At which biaxial strain in the (0001) plane does the maximum zone-centre phonon frequency without LO shift of BN (wurtzite) reach 1113.2 cm⁻¹, within 1.0 cm⁻¹? Calculations with PBE+D3(BJ) in VASP 6.6.1 answer this. Calculations can be done at -0.75, 0, +0.75 and +1.5 % and at no other setting.

The first run, at 0 %, gives 1122.0 cm⁻¹. The result exceeds the target, and a single run gives no direction. A second run at +0.75 % yields 1112.6 cm⁻¹. The result lies close enough to 1113.2 cm⁻¹, so the search stops after two runs.